### The minimum direct gap of W2Mo2SeS7 (Pm) as a function of biaxial strain in the (001) plane

Using PBE+D3(BJ) in GPAW 26.7.0, we look for the biaxial strain in the (001) plane at which W2Mo2SeS7 (Pm) reaches a minimum direct gap of 1.353 eV, allowing a deviation of 0.004 eV. The calculations can only be run at the following settings: -1.5, -1, -0.5 and 0 %.

We start at 0 % and obtain 1.403 eV. Since the first run, made at the end of the range, gave a value that was too high, every setting that could lower it lies on the same side. We take −1 % next and find 1.352 eV. Since this lies within the tolerance, no further runs are needed. In total the search took two runs. If we interpolate between the runs, the value 1.353 eV itself is reached at roughly −0.980 %.